The question addressed is at which biaxial strain in the (001) plane the volume per atom of WMo3Te4Se4 (Pm) reaches 23.761 Å³, within 0.040 Å³. This is answered by rev-vdW-DF2 calculations in VASP 6.6.1. Calculations can be carried out only at the following settings: 0, +0.75, +1.5 and +2.25 %.

A first run was made at 0 %, giving 22.988 Å³. It is known that stretching a crystal usually gives it more volume. As the current value is too low, +1.5 % is chosen for the next run, and a value of 23.503 Å³ is obtained. The linear estimate based on the last two runs is about +2.25 %. Since +2.25 % is the nearest available setting, it was chosen, giving 23.756 Å³. This agrees with the target of 23.761 Å³ within the tolerance. The search is therefore completed, after three runs.

All completed runs are given in the following table, listed in the order in which they were made.

```
strain (%),volume per atom (Å³)
0,22.988
1.5,23.503
2.25,23.756
```